The aim was to find which of 10 crystals of space group I-4m2 had a bulk modulus of 128.1 GPa, within 3.0 GPa. The bulk modulus was calculated for one candidate at a time with PET-OMat-S in UPET.

For each candidate the mean nearest-neighbour distance was known from earlier calculations, as listed in the following table.

| candidate | mean nearest-neighbour distance (Å) |
|---|---|
| AlIn2Sb3 | 2.7916 |
| MgCdNi4O8 | 1.9436 |
| Zn2HgTe2Se | 2.6411 |
| MgCd4S5 | 2.5402 |
| Si2BiSbO8 | 1.7601 |
| AlIn2P3 | 2.4853 |
| Al2InAs2N | 2.2762 |
| AlIn2As3 | 2.5869 |
| Ga7SbAs6 | 2.5125 |
| Cd3SeS2 | 2.5954 |

For crystals of space group I-4m2, a larger mean nearest-neighbour distance had mostly gone with a lower bulk modulus in earlier results, and this was used to decide which candidate to try.

The search began with MgCd4S5, which gave 53.8 GPa. This was too low, so a crystal with a smaller mean nearest-neighbour distance came next: MgCdNi4O8, whose mean nearest-neighbour distance was 1.9436 Å. It gave 129.3 GPa. The crystal sought had been found, after two runs.